# Finding the strain along [111] under uniaxial stress that gives AlNi (CsCl type) the wanted Fermi velocity

The goal is a Fermi velocity of 6.930 ×10⁵ m/s for AlNi (CsCl type), within 0.002 ×10⁵ m/s. We change the strain along [111] under uniaxial stress and calculate the Fermi velocity with PBE, using VASP. Only the settings -2, -1, 0, +1 and +2 % can be used for the runs.

First we calculate at 0 %. This gives 6.949 ×10⁵ m/s.

The value is too high. We do not yet know the direction. A second run at +1 % gives 6.931 ×10⁵ m/s. The result is within the tolerance. The search is done.